**Finding the biaxial strain in the (100) plane that gives Al7GaSb4As4 (Cm) the wanted minimum direct gap**

The task here is to find the biaxial strain in the (100) plane at which Al7GaSb4As4 (Cm) has a minimum direct gap of 0.64 eV, allowing 0.01 eV either way. The calculations use MS2 in VASP 6.6.1. The geometries were fixed in advance by a relaxation with PBEsol, and these calculations used them as they were. I can only run the calculation at the following settings: -1.5, 0, +1.5 and +3 %.

At 0 % the calculation gives 0.81 eV. Since the result lies above the target and one run says nothing about the direction, I add a run at +1.5 %, which gives 0.74 eV. Fitting a straight line through the two latest runs, I estimate +3.6 %. At +3 %, the closest setting available, the value is 0.64 eV. The result is close enough to the target, so I end the search after three runs.